Question: at which pressure does the density of Sr4ScNbSe8 (C2/m) reach 4.850 g/cm³, within 0.030 g/cm³? Calculations with PBE in SIESTA answer it. Runs are possible only at 0, 2, 4 and 6 GPa.

The first try uses 0 GPa and yields 4.495 g/cm³. With the value too low, the search turns to 2 GPa, because pressure raises the density. The run gives 4.679 g/cm³. A linear estimate places the target at about 3.9 GPa. Since 4 GPa is the nearest available setting, the next run uses it and gives 4.844 g/cm³. This lies within the tolerance, so the search ends after three runs.